The task is to find, among 14 crystals of four elements, one with a minimum optical phonon frequency of 44.1 cm⁻¹ ± 2.0 cm⁻¹. Candidates are calculated one after another with SG4 in VASP 6.6.1.

Earlier calculations give the bulk modulus for every candidate, as the following table shows.

```
candidate    structure  bulk modulus (GPa)
Al4GaAs3N2       I-4m2              105.04
InCu2BSe4          I-4               78.51
Ga3CuP2S2        P-4m2               86.69
GaHgSbSe           R3m               50.58
Zn2GaAgTe4       I-42m               49.72
Ba2HfSe2S2      I4/mmm               58.72
AlTlAsP            R3m               64.00
Al4GaSb2As3      I-4m2               64.93
GaHgSbTe           R3m               46.25
Al4GaAs3P2       I-4m2               78.39
InCdAsTe           R3m               47.41
Ga3CuP2Se2       P-4m2               77.95
Ga3CuP2Te2       P-4m2               69.93
GaAgHg2Te4       I-42m               44.89
```

Earlier results for crystals of four elements show that those with a higher bulk modulus mostly have a higher minimum optical phonon frequency. This guides the choice of the next candidate.

Candidate 1 is InCu2BSe4, giving 52.8 cm⁻¹.

The value is too high, so the search turns to a lower bulk modulus: Ga3CuP2Te2, at 69.93 GPa, gives 46.7 cm⁻¹.

The straight line through the two latest results reaches the target at a bulk modulus near 66.27 GPa, so Al4GaSb2As3, at 64.93 GPa the nearest remaining choice, is calculated next. It gives 42.8 cm⁻¹.

With this the search is complete. This crystal meets the target of 44.1 cm⁻¹ within the tolerance.